At which biaxial strain in the (010) plane does the minimum direct gap of MgZn7O8 (Pm) come to 0.867 eV, within 0.006 eV? Calculations with PBE in CP2K answer the question. The data set contains runs at -1.6, -0.8, 0, +0.8 and +1.6 % only.

We start at 0 % and obtain 0.964 eV. The result exceeds the target. To learn which way to move, we add a run at -1.6 % and get 0.990 eV. Since the result moves away from the target, the next run goes to +1.6 %, on the other side. It gives 0.869 eV. The result is close enough to the target, and no further run is needed.